## Biaxial strain in the (001) plane as a means to set the mean nearest-neighbour distance of Ti4CN3 (Pmmm)

This section finds the biaxial strain in the (001) plane at which Ti4CN3 (Pmmm) has a mean nearest-neighbour distance of 2.148 Å, within 0.002 Å. The runs use MACE-MPA-0 in MACE 0.3.16. The calculations cover only the settings 0, +1.5, +3 and +4.5 %.

The first setting is 0 %. It gives 2.117 Å. The next run uses +1.5 % and gives 2.130 Å. This choice follows from the last result, which was too low, and from the fact that stretching a crystal usually moves its atoms apart.

A straight line through the last two runs reaches the target at about +3.6 %. The nearest setting available is +3 %. It gives 2.138 Å. A linear estimate from the last two runs puts the target near +4.9 %. The closest available setting is +4.5 %, which gives 2.148 Å. With this, the target is reached. Four runs were needed in total.

Every run described so far appears in the table below, in the order in which it was done.

```
strain (%)  mean nearest-neighbour distance (Å)
0                                         2.117
1.5                                       2.130
3                                         2.138
4.5                                       2.148
```